This study identifies, by calculation, the thickness of a film with (11-20) faces required for the surface energy of ZnCdO2 (R3m) to equal 1.025 J/m² within 0.006 J/m². All runs use PBEsol as implemented in SIESTA 5.4.2. Runs are available exclusively at 5, 6.7, 8.4 and 10.1 Å, and no intermediate settings were examined.

The first calculation, at 6.7 Å, gives 0.949 J/m². As the result lies below the target and the direction of change is not yet known, a second calculation is carried out at 8.4 Å. It gives 0.944 J/m². Since the last step led away from the target, the search moves to the other side, at 5 Å, where the value is 1.028 J/m². As this matches 1.025 J/m² within the tolerance, the procedure is complete after three runs.